## Matching a chosen mean nearest-neighbour distance among crystals that contain niobium: a worked exercise

Our target is a mean nearest-neighbour distance of 2.632 Å, with a tolerance of 0.030 Å. The candidates are 13 crystals that contain niobium. We compute their mean nearest-neighbour distances one by one with PBEsol in VASP. We already have the mean atomic mass for each crystal. It is shown in the table.

| candidate | structure | mean atomic mass (u) |
|---|---|---|
| NbVNi4 | Pmmn | 63 |
| NbAg | Cmmm | 100 |
| ZrNb2SnO8 | Pmm2 | 44 |
| Nb6AlAu | Pm-3 | 98 |
| HfTaNbN3 | Imm2 | 82 |
| NbCrC2 | P4/mmm | 42 |
| Nb4CN2 | I-4m2 | 59 |
| TiNbSe4 | Cmmm | 76 |
| ZrNb3 | Cmmm | 92 |
| KNb2AlO6 | I-42m | 35 |
| TaNb2Co7Mo3 | R3m | 82 |
| HfTi3NbN5 | I4mm | 49 |
| Hf3Nb3Si2 | R32 | 109 |

For crystals that contain niobium, earlier results link the mean atomic mass to the mean nearest-neighbour distance. A higher mean atomic mass mostly comes with a larger mean nearest-neighbour distance. The search follows this trend.

1. The search begins with NbCrC2, which gives 2.137 Å.
2. This is too low. So we choose a crystal with a higher mean atomic mass: HfTaNbN3, with 82 u. It gives 2.181 Å.
3. The last result lies below the target. We pick Hf3Nb3Si2, since its mean atomic mass of 109 u is higher. Its result is 2.659 Å.

The result for Hf3Nb3Si2, 2.659 Å, meets the target of 2.632 Å. The search took three runs.